**Looking through crystals that contain zinc for a given band gap**

We have 13 crystals that contain zinc and want one whose band gap is 1.297 eV, plus or minus 0.070 eV. One candidate at a time, we calculate it with revTPSS in VASP 6.6.1. We took the structures as relaxed with PBE and then ran the calculations on them. The mean atomic mass of every candidate is known in advance, so here it is.

```
candidate           mean atomic mass (u)
Zn2GeSnS6 (R3)                      51.4
ZnCd3Se2S2 (Pmm2)                   78.1
MgZn5As4 (P-42m)                    65.1
Mn2ZnCu (P4/mmm)                    59.7
ZnAlGaO4 (R3m)                      32.3
Mg2ZnCdO4 (R3m)                     36.3
MgZnO2 (Pmmn)                       30.4
Zn2SeS (P3m1)                       60.4
ZnCd3S4 (Pmm2)                      66.4
ZnCdO2 (P-4m2)                      52.4
ZnCdSn2O4 (P4/mmm)                  59.9
MnZn3 (P6_3/mmc)                    62.8
ZnS (P6_3mc)                        48.7
```

Earlier results for crystals that contain zinc show that those with a higher mean atomic mass mostly have a smaller band gap. That gives us a way to choose the next candidate. The first candidate is ZnAlGaO4, which gives 1.762 eV. The value is above the target, so we move to Mg2ZnCdO4, with its higher mean atomic mass of 36.3 u. It gives 1.346 eV. So this crystal is the match, and the search ends after two runs.